## Crystals with the half-Heusler structure: looking for a given maximum zone-centre phonon frequency without LO shift

Out of 12 crystals with the half-Heusler structure, we want one whose maximum zone-centre phonon frequency without LO shift comes to 246 cm⁻¹, with a tolerance of 8 cm⁻¹. The maximum zone-centre phonon frequency without LO shift is computed with PBEsol in the unnamed code, one candidate after another.

Here are the volumes per atom of the candidates, all from earlier calculations.

```
candidate  volume per atom (Å³)
CeTeO                    24.288
CeSO                     18.163
PtRhSi                   14.645
WMoSi                    17.306
PtIrSi                   14.803
MnPtSn                   19.091
YPtSn                    23.588
CeSeO                    20.132
InNiSb                   19.724
MnNiSb                   16.405
InCuAu                   19.577
AlCuAg                   16.522
```

We can use a trend from earlier results here. For crystals with the half-Heusler structure, those with a larger volume per atom mostly have a lower maximum zone-centre phonon frequency without LO shift.

1. For CeSeO, the first crystal we try, the result is 228 cm⁻¹.
2. That is too low, so we move to a crystal with a smaller volume per atom: InCuAu, at 19.577 Å³. It gives 159 cm⁻¹.
3. The result for InCuAu breaks the rule of thumb, a reminder that the volume per atom is not the only factor. The search continues. To bring the result up, we choose MnNiSb, whose volume per atom of 16.405 Å³ is smaller. Its result is 243 cm⁻¹.

This is the crystal we were looking for, so the search stops here.